Screening crystals that contain phosphorus by band gap

Among 11 crystals that contain phosphorus, which one has a band gap of 1.38 eV (within 0.03 eV)? We compute candidates singly with PBE0@PBE in GPAW 26.7.0. We take the crystal structures from an earlier relaxation with r2SCAN. For each candidate, the mean atomic mass is already known:

| candidate | structure | mean atomic mass (u) |
|---|---|---|
| AlGa4InAs5P | Cm | 68.86 |
| Al3Ga2In3P8 | Cm | 50.79 |
| AlIn3P4 | P-43m | 61.92 |
| MgSiP2 | I-42d | 28.58 |
| In2AsP | Cm | 83.88 |
| BP | wurtzite | 20.89 |
| InP | zinc blende | 72.90 |
| SrCa3Zn2P4 | Amm2 | 46.25 |
| Al3GaAsP3 | Cm | 39.81 |
| Ga2AsP | R3m | 61.34 |
| K4ZnP2 | R-3m | 40.53 |

To choose candidates, we use a trend from earlier results: among crystals that contain phosphorus, a higher mean atomic mass mostly comes with a smaller band gap.

First we compute K4ZnP2 and find a band gap of 2.28 eV. Too high, so we turn to a higher mean atomic mass and pick InP (72.90 u). The result is 1.90 eV. The value lies above the target, so the next candidate has a higher mean atomic mass: In2AsP at 83.88 u, giving 1.37 eV. That matches the target 1.38 eV within the tolerance, and the search stops at this crystal after three runs.